The aim is to find the pressure at which the volume per atom of TaGaNi3Cu3 (Pmmm) reaches 11.574 Å³, within 0.030 Å³. This is determined by calculations with AM05 in VASP 6.6.1. Runs can be performed at 0, 4, 8 and 12 GPa, and at no other setting.

The search starts at 0 GPa, with a result of 12.014 Å³.

It is known that pressure lowers the volume per atom. As the value was too high, the search moved to 8 GPa, and the result was 11.567 Å³. This is within the tolerance, and the search was stopped after two runs.